Question: at which biaxial strain in the (10-10) plane does the in-plane stress of InGaZnO4 (R3m) reach 2.4 GPa, within 0.2 GPa? Calculations with PET-OMAD-S+D3(BJ) in UPET 0.3.1 answer it. The only available settings are -1, -0.5, +0.5 and +1 %.

Starting at +0.5 % gives 1.2 GPa. More stretching needs more tensile stress. With the current value too low, the next setting is +1 %, which yields 2.3 GPa. With this result inside the tolerance, the search is complete.